I used r2SCAN in the unnamed plane-wave code to find which of 10 crystals that contain thallium reaches an elastic constant C44 of 40 GPa. The tolerance was 1 GPa, and each run covered one candidate. From earlier calculations we have the volume per atom for each candidate:

| candidate | structure | volume per atom (Å³) |
|---|---|---|
| Tl2ICl | P4/mmm | 39.38 |
| Zr2TlC | P6_3/mmc | 18.55 |
| Na3TlTe3 | Pm-3m | 35.06 |
| TlI | rock salt | 43.83 |
| Y3ZnTlP4 | P-43m | 30.19 |
| TlBr | rock salt | 37.34 |
| TlCl | rock salt | 33.33 |
| LiIn2TlC2 | P-6m2 | 18.35 |
| Sc3Tl | Cu3Au type | 23.14 |
| YTlO3 | R32 | 14.59 |

I went by a trend seen in earlier results for crystals that contain thallium. Those with a larger volume per atom mostly have a lower elastic constant C44. The first candidate is Na3TlTe3. Its elastic constant C44 comes out as 3 GPa. This falls short. LiIn2TlC2 has a smaller volume per atom, 18.35 Å³, so I tried it next. It gives 10 GPa. The value is too low. Next came YTlO3, with a smaller volume per atom of 14.59 Å³. That gives 40 GPa. That settles it, after three runs in total.